## Identifying, among films that contain cadmium, a crystal with a given band gap

Among 9 films that contain cadmium, a crystal with a band gap of 1.436 eV, within 0.040 eV, was sought by calculating the band gap of one candidate after another with PBEsol in GPAW. Earlier calculations give the mean nearest-neighbour distance for each candidate, as shown below.

```
candidate,crystal structure,film,mean nearest-neighbour distance (Å)
Zn2CdHgS4(010),Cm,5.9 Å,2.324
CdPb2SeS2(10-10),P-3m1,14.2 Å,2.729
Cd5Te4Se(010),R3m,6.8 Å,2.710
Li7Al6Cd2(10-11),–,"11 Å, Cd at the surface",2.712
Cd2TeS(11-20),R3m,8.7 Å,2.550
CaCd2Sb2(10-11),P-3m1,7.1 Å,2.843
CdPbSe2(11-20),R-3m,4.2 Å,2.649
MnZnCdTe3(010),Imm2,8.8 Å,2.645
Cd2SeS(11-20),R3m,8.4 Å,2.501
```

For films that contain cadmium, earlier calculations indicate that the band gap is mostly smaller where the mean nearest-neighbour distance is larger. The search made use of this.

Starting with MnZnCdTe3(010), the calculation gives a band gap of 0.469 eV. As the value is below the target, Cd2SeS(11-20) is chosen next for its smaller mean nearest-neighbour distance of 2.501 Å, and it gives 1.502 eV. A linear estimate from the two latest results places the target near a mean nearest-neighbour distance of 2.510 Å. The nearest remaining crystal is Cd2TeS(11-20) (2.550 Å), which yields 1.428 eV. Its result meets the target of 1.436 eV within the tolerance, which identifies it as the crystal sought.